Searching crystals that contain aluminium for a wanted density

I am searching 14 crystals that contain aluminium for a density of 5.519 g/cm³, within 0.200 g/cm³, calculating one candidate at a time with PBE in VASP.

The mean atomic mass is already known for every candidate and is listed below.

```
candidate   structure  mean atomic mass (u)
AlIn4P2N3         R3m                  59.0
AlInCu2O4        P312                  41.6
Al6S7          P2_1/m                  29.7
TiAl2        I4_1/amd                  33.9
Al4SbP3          Amm2                  40.3
AlGa4InAs6       C222                  72.5
Al2In3As4P       Imm2                  72.9
EuAl2Ga2       I4/mmm                  69.1
AlCo2Sb        Pmn2_1                  66.7
Al3Ga3P5N          Cm                  38.2
NbAl2C3          Immm                  30.5
Al8Cu2PtRh       C222                  53.4
Zr2TaAlW4      P4/mmm                 140.7
AlB3As2N2        Imm2                  29.7
```

From what I have seen before for crystals that contain aluminium, the mean atomic mass and the density tend to rise together. I pick candidates on that basis. First run: TiAl2, with a density of 3.535 g/cm³. Too low. I moved to Al8Cu2PtRh, whose mean atomic mass is higher (53.4 u), and got 5.731 g/cm³. To bring the value down I chose AlInCu2O4, whose mean atomic mass of 41.6 u is lower. Its result is 5.675 g/cm³. This is within tolerance, so the search ends here after three runs.